We want to find which of 10 indium-doped crystals has a substitution energy of 2.431 eV, within 0.090 eV. We calculate the substitution energy for one candidate at a time with SevenNet-0 in SevenNet. The following table shows the distance to the site's neighbours of the candidates, which earlier calculations provide.

```
candidate  crystal structure                                                              defect  mean distance to neighbours (Å)
AlCu                 WC type                                          In-doped, cell of 36 atoms                           2.8759
MgGeN2                Pna2_1                                          In-doped, cell of 32 atoms                           2.1768
Tl                       hcp  In-doped, −1% biaxial strain in the (0001) plane, cell of 36 atoms                           3.4842
GaAl3N4               Pmc2_1                                          In-doped, cell of 32 atoms                           2.1111
SrCdPI                  Pmm2                                          In-doped, cell of 32 atoms                           2.4944
Si9Ge                    R3m                                          In-doped, cell of 30 atoms                           2.5638
TiZnO3                   R3c                                          In-doped, cell of 40 atoms                           2.1999
GaAlSb2                   Pm                                          In-doped, cell of 24 atoms                           2.8275
GaAs                wurtzite                                          In-doped, cell of 36 atoms                           2.6225
Si7Ge                     R3                                          In-doped, cell of 32 atoms                           2.6627
```

Earlier results for indium-doped crystals show that those with a larger distance to the site's neighbours mostly have a lower substitution energy. I use this to guide the choice.

1. Our first calculation treats In-doped Tl and gives a substitution energy of 0.036 eV.
2. The value falls short of the target. We therefore try In-doped Si7Ge, which has a smaller distance to the site's neighbours of 2.6627 Å, and obtain 0.404 eV.
3. Since the last value is too low, the next candidate is In-doped GaAl3N4, with a smaller distance to the site's neighbours of 2.1111 Å. We obtain 3.690 eV.
4. The last two results suggest, by a straight line, a distance to the site's neighbours of about 2.3224 Å for the target. Among the candidates left, In-doped TiZnO3 (2.1999 Å) is nearest, and its result is 0.272 eV.
5. Drawing a straight line through the last two points, we find the target at a distance to the site's neighbours of roughly 2.1438 Å. We choose In-doped MgGeN2, whose distance to the site's neighbours of 2.1768 Å lies closest, and obtain 2.403 eV.

The result falls within the tolerance, so this is the crystal the search is after.